The task is to find, among 14 lead-doped crystals that contain carbon, one whose substitution energy is 5.90 eV within 0.30 eV. Calculations use PET-OMAD-S in UPET, one crystal at a time. The table lists the distance to the site's neighbours of every candidate, taken from earlier calculations.

| candidate | crystal structure | defect | mean distance to neighbours (Å) |
|---|---|---|---|
| Al3InC3 | P-6m2 | Pb-doped, cell of 28 atoms | 2.165 |
| TiNbCN | P4/mmm | Pb-doped, cell of 32 atoms | 2.266 |
| TaNbCN | Pmm2 | Pb-doped, cell of 32 atoms | 2.473 |
| Hf2Ta2NbC5 | R3m | Pb-doped, cell of 30 atoms | 2.357 |
| Zr2SeC | R-3m | Pb-doped, cell of 28 atoms | 2.520 |
| Nb2AlC | P6_3/mmc | Pb-doped, cell of 32 atoms | 3.021 |
| Ta3NbC4 | Cmmm | Pb-doped, cell of 32 atoms | 2.328 |
| TaNb2C3 | Immm | Pb-doped, +2% biaxial strain in the (001) plane, cell of 30 atoms | 2.343 |
| ScTaC2 | R-3m | Pb-doped, cell of 28 atoms | 2.372 |
| Ti3AlC | Pm-3m | Pb-doped, cell of 40 atoms | 2.996 |
| Cu3HgC | R-3m | Pb-doped, cell of 35 atoms | 2.903 |
| TiMoC2 | R-3m | Pb-doped, cell of 28 atoms | 2.303 |
| Hf2Ti6CN7 | I4/mmm | Pb-doped, cell of 32 atoms | 2.347 |
| TaNbC2 | P-6m2 | Pb-doped, cell of 36 atoms | 2.510 |

Earlier results for lead-doped crystals that contain carbon show that those with a larger distance to the site's neighbours mostly have a lower substitution energy. This guides the choice here.

Pb-doped Zr2SeC is run first and yields 4.71 eV. The result falls short, so the search moves to a smaller distance to the site's neighbours: Pb-doped ScTaC2 (2.372 Å) yields 7.69 eV. A linear estimate gives a distance to the site's neighbours of about 2.461 Å. The closest remaining candidate is Pb-doped TaNbCN, at 2.473 Å, with 5.64 eV. This is the crystal that was sought, and the search ends.